At which biaxial strain in the (001) plane does the density of Mg2Sn (antifluorite) reach 3.600 g/cm³, within 0.007 g/cm³? PBEsol calculations in SIESTA answer this. No setting other than -1, 0, +1 and +2 % can be run.

The first run, at −1 %, gives 3.641 g/cm³. The value so far is too high. Since stretching a crystal usually lowers its density, the next setting is 0 %, which gives 3.595 g/cm³. The result is close enough to 3.600 g/cm³, and the search ends here. Between the runs, interpolation gives about −0.11 % for a value of exactly 3.600 g/cm³.